# Finding a crystal with a set effective hole mass among crystals of three elements

Which of 13 crystals of three elements had an effective hole mass of 1.022 mₑ, within 0.070 mₑ? We calculated one candidate after another with SCAN in VASP. Before these calculations, the crystal structures were relaxed with r2SCAN. From earlier calculations, the candidates had the following values of band gap:

| candidate | structure | band gap (eV) |
|---|---|---|
| KSbS2 | C2/c | 1.74 |
| Zn2HgS3 | P3m1 | 0.64 |
| Zn2TeSe | Pm | 1.34 |
| ZnGa2S4 | I-4 | 2.87 |
| YScN2 | P4/nmm | 0.46 |
| MnWO4 | P2/c | 1.31 |
| YSc4N5 | R-3m | 0.34 |
| LiInSe2 | I4/mcm | 1.76 |
| K3TaO8 | I-42m | 3.78 |
| ScInO3 | R-3c | 2.48 |
| TiSi2O6 | C222 | 4.69 |
| Zn2SeS | Cm | 2.14 |
| MgTi2O5 | Cmcm | 3.26 |

Earlier results for crystals of three elements showed that those with a larger band gap mostly had a larger effective hole mass, and this guided the choice. The effective hole mass of ZnGa2S4, the first candidate, was 0.484 mₑ. The result was below the target, so K3TaO8 came next, at a larger band gap of 3.78 eV. It gave 3.909 mₑ. The linear estimate pointed to a band gap of about 3.01 eV. Among the remaining candidates, MgTi2O5 was nearest with 3.26 eV, and it gave 1.072 mₑ. This was the crystal being looked for, and the search ended there.